## Strain along [110] under uniaxial stress required for a target density in LaTeCl (P4/nmm)

The aim was a density of 5.830 g/cm³ for LaTeCl (P4/nmm), with a tolerance of 0.008 g/cm³, reached by varying the strain along [110] under uniaxial stress. All runs were done in VASP at the r2SCAN level. Runs were available for -3.6, -2.4, -1.2 and 0 %, and only for these.

The run at 0 % came first and yielded 5.810 g/cm³. It is known that stretching a crystal usually lowers its density. With the value too low, -1.2 % was chosen next and gave 5.848 g/cm³. The search ended without a setting within the tolerance. Settings -1.2 % and 0 %, which were neighbours, gave results on either side of 5.830 g/cm³. -1.2 % came closest with 5.848 g/cm³. Linear interpolation between them placed the target at about -0.6 %.